### Matching a required density within a set of crystals of space group Cmmm

Among 11 crystals of space group Cmmm, a crystal with a density of 5.742 g/cm³ (tolerance 0.200 g/cm³) was sought. Each candidate was calculated in turn with PET-OMat-S in UPET 0.3.1.

The table below gives the known mean atomic mass for every candidate.

```
candidate	mean atomic mass (u)
GaIn7	109.2
TaAl2	78.3
LaCuPt4	163.8
Al3Ni2Pt	65.6
TaV4RuO12	37.7
Ge3SnSe4	81.6
Sc3AlN4	27.2
Ta3O7F	61.3
LaEuAl8	50.7
YNiGe3	73.1
ZrHfCo4Si4	61.8
```

The candidates were ordered using a trend found in earlier results for crystals of space group Cmmm: those with a higher mean atomic mass mostly had a higher density. The search started with Sc3AlN4, which gave 4.174 g/cm³. With the result too low, the search moved to a higher mean atomic mass: TaV4RuO12 (37.7 u), which gave 5.792 g/cm³. The result met the target of 5.742 g/cm³ within the tolerance, so this was the crystal being sought.